Finding the biaxial strain in the (001) plane at which Ga3AlAs4 (P-4m2) reaches a target density

Using the unnamed code with PBE, we search for the biaxial strain in the (001) plane that gives Ga3AlAs4 (P-4m2) a density of 4.725 g/cm³, accepting any result within 0.010 g/cm³ of this value. Runs are available at -1, 0, +1 and +2 % and at no other setting.

Starting at 0 %, we obtain 4.702 g/cm³. As the current result is too low and stretching a crystal usually lowers its density, the search continues on the side this indicates, with -1 %. That run gives 4.757 g/cm³. No available setting meets the tolerance. The target of 4.725 g/cm³ lies between the results for the neighbouring settings -1 % and 0 %, but neither comes close enough. The closer of the two is 0 %, with 4.702 g/cm³, and a straight line between the two results reaches the target at about -0.4 %.